This section determines the pressure for which H9C14NO (P2_1/c) has a lattice parameter c of 5.9578 Å, with a tolerance of 0.0200 Å. The calculations were done with the unnamed plane-wave code at the r2SCAN+D4 level. Only the settings 0, 1.5, 3, 4.5 and 6 GPa can be run.

The search starts at 0 GPa, with a result of 6.4054 Å. Pressure usually shortens the lattice parameters, and the value so far is too high. The next run accordingly uses 3 GPa and yields 6.0975 Å. The linear estimate is 4.4 GPa. The next run is therefore at 4.5 GPa, and it gives 6.0220 Å. A straight line through the last two points meets the target at about 5.8 GPa, so the next run is at 6 GPa, the nearest available setting. It gives 5.9618 Å. This is within the tolerance, and the search ends.